# Sulfur-doped crystals: which one has the wanted change in volume per atom

Among 8 sulfur-doped crystals, one with a change in volume per atom of 3.430 % is sought, within 0.070 %. The candidates are calculated one by one with MACE-MPA-0+D3(BJ) in MACE. The following values of the distance to the site's neighbours were calculated earlier. There is one per candidate.

| candidate | crystal structure | defect | mean distance to neighbours (Å) |
|---|---|---|---|
| ZrI2Cl2 | P2/c | S-doped, cell of 30 atoms | 2.4534 |
| MgZn2O3 | Pmm2 | S-doped, cell of 48 atoms | 2.2954 |
| LiCl | rock salt | S-doped, cell of 54 atoms | 2.3742 |
| AlGaIn4N6 | P3m1 | S-doped, cell of 36 atoms | 2.4327 |
| Ti4Bi2O11 | C2/m | S-doped, cell of 34 atoms | 2.3613 |
| AlN | wurtzite | S-doped, cell of 48 atoms | 2.2294 |
| KMg3ZnAsO3 | Amm2 | S-doped, cell of 36 atoms | 2.8150 |
| CsRbIBr | P4/mmm | S-doped, cell of 32 atoms | 3.3536 |

Earlier results for sulfur-doped crystals show a trend. Those with a larger distance to the site's neighbours mostly have a smaller change in volume per atom. This trend guides the choice of candidates. The first crystal tried is S-doped Ti4Bi2O11, with a change in volume per atom of 2.306 %. The value is too low. The next crystal, S-doped AlN, has a smaller distance to the site's neighbours of 2.2294 Å. The result is 3.384 %. This crystal is the one that was searched for.